The aim is to find which of 10 crystals of space group P-4m2 has a mean nearest-neighbour distance of 2.33 Å, to within 0.03 Å. The mean nearest-neighbour distance is calculated for one candidate at a time with MACE-MPA-0 in MACE. The search is guided by the mean atomic mass, which is already known for all candidates:

| candidate | mean atomic mass (u) |
|---|---|
| GaAlN2 | 31.18 |
| ZrHf2SiO8 | 50.36 |
| Zn3CdTe2O2 | 74.47 |
| SiGe2Pb | 95.14 |
| RbScZnN2 | 44.76 |
| TlCuO2 | 74.98 |
| Fe2Ni3Au3 | 109.83 |
| HfTi2NbO8 | 41.26 |
| Al2BiSb | 96.18 |
| NbSiC2 | 36.25 |

Earlier results for crystals of space group P-4m2 show that those with a higher mean atomic mass mostly have a larger mean nearest-neighbour distance, and this guides the choice of candidates. First to be calculated is Al2BiSb, with a mean nearest-neighbour distance of 2.72 Å. Since the result is above the target, ZrHf2SiO8 is chosen next for its lower mean atomic mass of 50.36 u. Its result is 1.98 Å. A straight line through the two most recent results gives an estimated mean atomic mass of 72.03 u for the target. Zn3CdTe2O2, whose mean atomic mass of 74.47 u is the nearest available, gives 2.33 Å. With this the search is complete after three runs: this is the crystal required.